Finding the biaxial strain in its plane that gives FeBi2Se4 (single layer) a chosen work function

The task: find the biaxial strain in its plane at which FeBi2Se4 (single layer) has a work function of 5.10 eV, within 0.02 eV. We calculate with MS2 in GPAW. LDA supplies the relaxed structures on which these calculations rest. We treat the settings as a discrete list: 0, +1.5, +3 and +6 %. A run at any value outside this list is not possible.

At 0 %, our first run yields 5.00 eV. Our first choice is the setting at one end of the range, and the result is too low. Only one side is left to search. We continue with +3 %, which gives 5.19 eV. A linear estimate from the last two runs points to about +1.6 %. We run at +1.5 %, the closest setting we have, and get 5.10 eV. With this value inside the tolerance, the search is complete after three runs.

The following table gathers each of these runs in the sequence we performed them.

```
strain (%)  work function (eV)
0                         5.00
3                         5.19
1.5                       5.10
```